For RuSi (P2_13), the biaxial strain in the (111) plane is sought at which the volume per atom comes to 13.033 Å³, within 0.020 Å³. Each run is a calculation with PBEsol in the unnamed code. The set of settings at which calculations were possible is limited to -0.75, 0, +0.75 and +1.5 %.

Calculated at 0 %, the value is 12.892 Å³. The value obtained so far is too low. Since stretching a crystal usually gives it more volume, the next run uses +0.75 %, which gives 13.026 Å³. This value meets the target of 13.033 Å³ within the tolerance, so no further runs are required.